In this example, the pressure is sought at which the lattice parameter a of Nb4VC5 (R-3m) reaches 3.1033 Å, within 0.0009 Å. The question is answered by calculations with PBEsol in VASP 6.6.1. Calculations can be run only at the following settings: 0, 2, 4 and 6 GPa.

At 4 GPa, the first run gives 3.0974 Å.
So far the result is too low. It is known that pressure usually shortens the lattice parameters. Accordingly, 2 GPa is tried next, and 3.1036 Å is obtained.
The result is close enough to the target, 3.1033 Å, and no further runs are needed. In total, two runs were made.
When the results of the runs are interpolated, a setting of about 2.10 GPa is found for exactly 3.1033 Å.